# Screening crystals that contain lead for a target band gap

We look among 14 crystals that contain lead for one with a band gap of 1.8 eV, within 0.2 eV. The candidates are calculated one after the other with HSE06@PBE, using GPAW. The geometries were not relaxed with the method used here but beforehand with PBEsol. The candidates, with their known mean atomic mass, are listed in the following table.

| candidate | mean atomic mass (u) |
|---|---|
| Na2SnPbI6 (P4/mmm) | 113 |
| CdPbS2 (Pmmn) | 96 |
| CsRbSnPbCl6 (P2/m) | 76 |
| HfPbSO2 (Pmm2) | 90 |
| MoPbO4 (I4_1/a) | 61 |
| SrPb2F6 (P-3m1) | 68 |
| Pb2SeS (Imma) | 131 |
| RbPbIBrCl (Pmmm) | 107 |
| Cs4HfPbCl12 (R-3m) | 75 |
| CdPbSe2 (R3m) | 119 |
| SiPbB2O6 (R-3) | 35 |
| Ga2PbO4 (Cc) | 59 |
| SrZrHfPbO6 (F-43m) | 66 |
| SrPbF4 (R-3m) | 62 |

Within crystals that contain lead, earlier calculations suggest that a higher mean atomic mass usually comes with a smaller band gap. That tendency guides which candidate is tried next.

We start with CdPbSe2. Its band gap is 1.5 eV. As the result lies below the target, the next choice is Na2SnPbI6, with a lower mean atomic mass of 113 u. It gives 0.9 eV. This goes against the rule of thumb: Na2SnPbI6 lies further from the target than before. Mean atomic mass is therefore not all that matters, and we carry on. Since the value falls short of the target, the next candidate should have a lower mean atomic mass. This is CdPbS2, at 96 u, which yields 1.3 eV. Assuming a straight line through the last two results gives an estimated mean atomic mass of 75 u. Of the candidates still open, Cs4HfPbCl12, with 75 u, is closest. It gives 2.9 eV. The last two results, taken on a straight line, point to a mean atomic mass of about 89 u. We therefore take HfPbSO2, whose mean atomic mass of 90 u is nearest, and obtain 2.0 eV. This crystal meets the requirement, and the search is complete.